The band gap of Si2GeN4 (P1) is to be brought to 5.267 eV, within 0.004 eV, by choosing the strain along [010] under uniaxial stress. HSE06@PBE calculations in GPAW are used. The geometries come from an earlier relaxation with PBEsol. The possible settings are -0.5, 0, +0.5 and +1 %. Values between them were not calculated.

At 0 %, the first result is 5.241 eV. This lies below the target. To find the direction, a run at +0.5 % follows. It yields 5.211 eV. By a linear estimate, the target lies at about -0.43 %. The run is made at -0.5 %, the nearest possible setting. It yields 5.268 eV. This is within the tolerance, and the search ended.